Selection among crystals of space group Imm2 that contain molybdenum by volume per atom

This section searches 8 crystals of space group Imm2 that contain molybdenum for a volume per atom of 16.5 Å³ within 0.1 Å³, calculating one candidate after another with PBE in CP2K.

The following table gives the known mean atomic mass of all candidates.

```
candidate	mean atomic mass (u)
ZrHfMoN3	67.9
Ti2Mo2CN	52.3
Zr3MoN2	66.3
AlW2Mo	122.7
Ti3MoN2	44.6
TaWMo2Si4Ge4	80.0
Hf3MoN2	109.9
NbW2Mo	139.1
```

Earlier results for crystals of space group Imm2 that contain molybdenum show that those with a higher mean atomic mass mostly have a larger volume per atom. This guides the choice of the next candidate.

Run 1: TaWMo2Si4Ge4, 14.9 Å³. The result falls short of the target. The next candidate has a higher mean atomic mass: Hf3MoN2 (109.9 u), giving 14.8 Å³. For Hf3MoN2 the value departs from the target against the expected trend. Factors other than the mean atomic mass evidently contribute, and the search proceeds. Since the value lies below the target, NbW2Mo is chosen for its higher mean atomic mass of 139.1 u. It yields 16.5 Å³. With this result the crystal matches the target of 16.5 Å³ within the tolerance, and the search stops.